# AlRu (CsCl type): the strain along [110] under uniaxial stress at which a target volume per atom is reached

It is to be determined at which strain along [110] under uniaxial stress a volume per atom of 13.542 Å³ ± 0.005 Å³ is obtained for AlRu (CsCl type). SevenNet-l3i5 calculations are run in SevenNet for this. Only the settings -1.6, -0.8, 0, +0.8 and +1.6 % can be used for the runs.

A starting run at +0.8 % yields 13.600 Å³. Because stretching a crystal usually gives it more volume, a value that is too high indicates on which side the next setting should lie. The setting 0 % was taken and yielded 13.571 Å³. About -0.80 % is obtained as a linear estimate from the last two runs. -0.8 % is the nearest setting available, and 13.545 Å³ is found there. The result lies close enough to the target, and no further runs are needed. In total, three runs were made.